At which strain along [1-100] under uniaxial stress does the minimum direct gap of MgCdGeSnO6 (R3) come to 1.574 eV, within 0.005 eV? We answer this with PBEsol calculations in VASP. We can run the calculation at -2, -1, 0, +1 and +2 %, and at no other setting.

At 0 %, the first run yields 1.645 eV. The result exceeds the target. We need a second point to see the trend. At +1 %, the value is 1.611 eV. A straight line through the last two runs reaches the target at about +2.1 %. The nearest available setting is +2 %. It gives 1.573 eV. The target of 1.574 eV is met within the tolerance. The search stops here.